**The pressure at which TaSbP2I2 (P-6m2) reaches a given density**

At what pressure does the density of TaSbP2I2 (P-6m2) come to 6.84 g/cm³, within 0.01 g/cm³? This is answered by calculations with LDA, carried out in SIESTA. Within this data set, results can only be looked up at 0, 0.5, 1, 1.5 and 2 GPa.

At 0 GPa, the first calculation gives 6.61 g/cm³.

We know that pressure raises the density. With the value so far too low, the next run is placed at 1 GPa. It gives 6.77 g/cm³.

Drawing a straight line through the last two results puts the target near 1.44 GPa. The closest setting that can be used is 1.5 GPa, and it gives 6.84 g/cm³.

The result is within the tolerance, so the search stops here.